This entry determines, by PBEsol calculations in VASP, the biaxial strain in the (0001) plane at which MgCO3 (R-3c) attains a volume per atom of 9.252 Å³ within 0.020 Å³. I can only run calculations at the following settings: -1.5, -0.75, 0, +0.75 and +1.5 %.

Beginning with 0 %, I get 9.284 Å³. The value so far is too high. Since stretching a crystal usually gives it more volume, I move to -0.75 %, which gives 9.202 Å³. I end the search without a match. Between -0.75 % and 0 %, two neighbouring settings, the result passes 9.252 Å³, yet both fall outside the tolerance. Of the two, 0 % comes closest with 9.284 Å³. Interpolating linearly, I place the target at about -0.29 %.